Selection of a crystal of prescribed change in volume per atom from palladium-doped crystals

For 13 palladium-doped crystals, the change in volume per atom is computed candidate by candidate with PBE in the unnamed code until one reaches 1.9 % within 0.1 %.

The distance to the site's neighbours of the candidates, known from previous calculations, is listed below.

```
candidate     crystal structure                                                                defect  mean distance to neighbours (Å)
TaCo2Ir                  P4/mmm                                            Pd-doped, cell of 32 atoms                           2.6622
Ag                          fcc                                            Pd-doped, cell of 27 atoms                           2.9085
AgAu7                     Fm-3m                                            Pd-doped, cell of 32 atoms                           2.9123
NiPtSi2                  Pmn2_1                                            Pd-doped, cell of 32 atoms                           2.6674
LuInAu2                 Heusler                                            Pd-doped, cell of 32 atoms                           2.9684
MgBe8CdCu2                P-4m2                                            Pd-doped, cell of 48 atoms                           2.6446
TaCo2               cubic Laves                                            Pd-doped, cell of 24 atoms                           2.4677
AlNi                       R-3m  Pd-doped, +1.6% biaxial strain in the (0001) plane, cell of 32 atoms                           2.6952
Ba2NaCu2AgO4                P-1                                            Pd-doped, cell of 30 atoms                           1.9765
Al2CoNi                 Heusler                                            Pd-doped, cell of 32 atoms                           2.5677
V3Co2NiSi3                 P3m1                                            Pd-doped, cell of 36 atoms                           2.4961
Al3CuPt                    P3m1    Pd-doped, +2% biaxial strain in the (0001) plane, cell of 45 atoms                           2.6934
Co3RuSi3Ge                   R3                                            Pd-doped, cell of 32 atoms                           2.6502
```

Among palladium-doped crystals, previous calculations indicate that those with a larger distance to the site's neighbours mostly have a smaller change in volume per atom, which is used to select the next candidate.

The search starts with Pd-doped LuInAu2: -0.5 %.

The value falls short of the target. Pd-doped TaCo2, whose distance to the site's neighbours is smaller at 2.4677 Å, is calculated next. It gives 1.9 %.

This crystal meets the criterion. The search ends after two runs.